I looked for the share of S replaced by Te that brings the density of Cd2SeS (P3m1) to 5.515 g/cm³, within 0.020 g/cm³, using r2SCAN in VASP. Keep in mind that runs are only possible at 0, 25, 50, 75 and 100 %, so the answer has to be one of those settings.

At 50 %, the first calculation comes out at 5.404 g/cm³. That's too low, and from one run there's no telling which way to go, so the second run is at 75 %. It gives 5.508 g/cm³. This one is inside the tolerance, which ends the search.